## Setting the pressure to reach a target lattice parameter c in AlBSbP (P3m1)

We sought the pressure at which the lattice parameter c of AlBSbP (P3m1) reaches 6.2344 Å, within 0.0100 Å. The lattice parameter c was calculated with PBEsol in VASP 6.6.1. Only 0, 3, 6, 9 and 12 GPa are available as settings for the runs.

The first run, at 0 GPa, gives 6.3425 Å. The current result is too high. Because pressure usually shortens the lattice parameters, the search moved to 3 GPa, which gave 6.2844 Å.

A straight line through the last two runs reaches the target at about 5.6 GPa. The nearest available setting is 6 GPa, which gives 6.2342 Å. The target was 6.2344 Å, and this result is within the tolerance. The search ended after three runs.